### On the choice of biaxial strain in the (001) plane that gives IrO2 (rutile) a desired volume per atom

Calculations with PET-OMat-S in UPET 0.3.1 are used to determine the biaxial strain in the (001) plane at which IrO2 (rutile) attains a volume per atom of 10.75 Å³, to within 0.02 Å³. It should be kept in mind that the available settings are restricted to -2.25, -1.5, -0.75 and 0 %, and no calculation can be performed between or beyond them.

We begin at 0 %, where the calculation gives 10.97 Å³. It is known that stretching a crystal usually gives it more volume. With the current value too high, this fixes the side on which the search must continue, and the run with −0.75 % returned 10.86 Å³. Taking the last two results as lying on a straight line gives an estimate of about −1.50 % for the target. The closest setting available is −1.5 %, where the calculation gives 10.76 Å³. That is close enough to 10.75 Å³, so no further run is needed.